### Finding the share of Ga replaced by Al that gives GaSb (zinc blende) a specified density

This problem asks for the share of Ga replaced by Al that brings the density of GaSb (zinc blende) to 4.5 g/cm³, within 0.1 g/cm³. Each run is a PET-MAD-S 1.6 calculation in UPET 0.3.1. The settings for which runs can be made are limited to 0, 25, 50, 75 and 100 %. Values between or beyond these cannot be calculated.

A first run is made at 50 %. It gives 4.8 g/cm³. This value is too high. Since a single run does not show in which direction to move, a second run is made at 25 %. It gives 5.2 g/cm³. Taking the last two runs and assuming a straight line, the target is expected near 69 %. The nearest possible setting is 75 %, and it gives 4.5 g/cm³. The result agrees with the target of 4.5 g/cm³ within the tolerance, so the search is complete after three runs.